This entry determines the share of S replaced by Se at which the band gap of Mg2TeS (P-6m2) reaches 1.10 eV, within 0.01 eV, using PBE calculations in Quantum ESPRESSO 7.5. The data cover the settings 0, 33.3, 66.7 and 100 % and no others.

Starting at 0 % yields 1.06 eV. Too low a value at the very first setting, which lies at one end of the range, leaves settings on one side only. Of these, 33.3 % is tried next and gives 1.10 eV. The search is complete after two runs, since the result lies within the tolerance.